### Determination of the strain along [111] under uniaxial stress that gives CdAg (CsCl type) a specified uniaxial stress

The objective is a uniaxial stress of 1.821 GPa for CdAg (CsCl type), to within 0.300 GPa, by adjusting the strain along [111] under uniaxial stress. Each run is an r2SCAN calculation in the unnamed code. Calculations are available only at the following settings: -2.4, -1.2, +1.2 and +2.4 %.

An initial run is made at +1.2 % and gives 1.013 GPa.

With the result too low, the next setting is chosen on the side indicated by physics: more stretching needs more tensile stress. The run at +2.4 % returns 1.790 GPa. The result agrees with the target of 1.821 GPa within the tolerance, so no further runs are needed.